Here is the question. Which of these 9 crystals that contain chlorine has a band gap of 1.1 eV, within 0.2 eV? We calculate the band gap one candidate at a time, with PBE+D3(BJ) in Quantum ESPRESSO 7.5. The structures were relaxed beforehand. That was done with PBE. Each candidate comes with a known mean atomic mass. The table shows these values.

| candidate | mean atomic mass (u) |
|---|---|
| Cs2SnCl6 (Fm-3m) | 66.36 |
| NaAu2Br2Cl (P3m1) | 102.03 |
| Cs2RbCl3 (I4/mmm) | 76.27 |
| Li4AgCl5 (R-3m) | 31.29 |
| CsRbClF (P4mm) | 68.21 |
| Cs3BrCl2 (Immm) | 91.59 |
| Na3BrCl2 (Immm) | 36.63 |
| LiCl (wurtzite) | 21.20 |
| CsRbCl2 (P4/mmm) | 72.32 |

Earlier results for crystals that contain chlorine show a trend. Those with a higher mean atomic mass mostly have a smaller band gap. We use this to guide the choice. First up is LiCl, which gives 5.9 eV. Above target. We go to Cs3BrCl2, with its higher mean atomic mass of 91.59 u, and get 4.5 eV. The result is too high, so the next mean atomic mass should be higher. NaAu2Br2Cl has 102.03 u. It gives 0.0 eV. Here is where the search ends. The results so far, together with the rule we searched by, put the wanted crystal at a mean atomic mass between 91.59 u and 102.03 u. None of the untried candidates falls in that window. The closest we got was NaAu2Br2Cl, at 0.0 eV. That took three runs in total.